Search over strain along [0001] under uniaxial stress for a wanted uniaxial stress in FeNi2Pt (R-3m)

Runs with PBEsol in VASP 6.6.1 are to find the strain along [0001] under uniaxial stress at which the uniaxial stress of FeNi2Pt (R-3m) is 1.632 GPa, within 0.300 GPa. The settings are limited to -1, -0.5, +0.5 and +1 %.

First run at −0.5 %: −1.563 GPa. The value is too low. Since more stretching needs more tensile stress, the next setting is +0.5 %, which gives 1.531 GPa. Done: +0.5 % gives 1.531 GPa, close enough to 1.632 GPa, in two runs.